This search looks for the strain along [110] under uniaxial stress at which the density of NiAu3 (Cu3Au type) comes to 17.28 g/cm³, within 0.01 g/cm³, using PBEsol in SIESTA. The available runs cover -1.5, 0, +1.5 and +3 % and no other settings.

The first run, at 0 %, gives 17.24 g/cm³.
The value so far is too low. Since stretching a crystal usually lowers its density, the search moves to -1.5 %, which gives 17.31 g/cm³.
The target of 17.28 g/cm³ lies between the results for -1.5 % and 0 %, which are neighbouring settings, but neither result falls within the tolerance. The closest is -1.5 %, with 17.31 g/cm³. A straight line between the two results reaches the target at about -0.9 %.